At which thickness of a film with (11-20) faces does the ionisation energy of MgBe2As2 (P-3m1) come to 5.5 eV, within 0.1 eV? This was determined from r2SCAN calculations in the unnamed plane-wave code. Within this study, runs can be made at 3.8, 7.5, 11.3 and 15.1 Å and at no other setting.

Our initial setting of 15.1 Å gives 4.6 eV. 7.5 Å was tried next, because the first run, made at the end of the range of settings, gave a value that was too low and left candidates on one side only. It gave 5.0 eV. That step was correct in direction but too short. At 3.8 Å, further on, the result is 5.5 eV. The result agrees with the target of 5.5 eV within the tolerance, so the search stopped here.